Which of the crystals of two elements has the wanted maximum atomic spin moment

This search covers 10 crystals of two elements. The target maximum atomic spin moment is 3.81 μB, with a tolerance of 0.10 μB. One candidate at a time is calculated with HSEsol, using the unnamed code. The table below gives the density of states near the Fermi level for each candidate. These values come from earlier calculations.

| candidate | DOS within 0.2 eV of the Fermi level (states/eV per atom) |
|---|---|
| MnCo (CsCl type) | 0.86 |
| ZrCo (CsCl type) | 0.37 |
| CoW (R-3m) | 0.55 |
| VO2 (rutile) | 0.03 |
| CoSi (CsCl type) | 0.09 |
| CoW (CsCl type) | 0.43 |
| Fe3Pt (Cu3Au type) | 0.68 |
| Co3Pt (Cu3Au type) | 0.32 |
| VCo (CsCl type) | 0.25 |
| CrS (NiAs type) | 0.26 |

Earlier results for crystals of two elements help here. In them, density of states near the Fermi level and maximum atomic spin moment mostly increase together. The choice of candidate follows from this.

The first candidate is Fe3Pt. Its maximum atomic spin moment comes out at 3.29 μB. The value lies below the target. So the next candidate should have a higher density of states near the Fermi level. We take MnCo, whose density of states near the Fermi level is 0.86 states/eV per atom. The result is 3.73 μB. This value is close enough to 3.81 μB. The search is complete after two runs.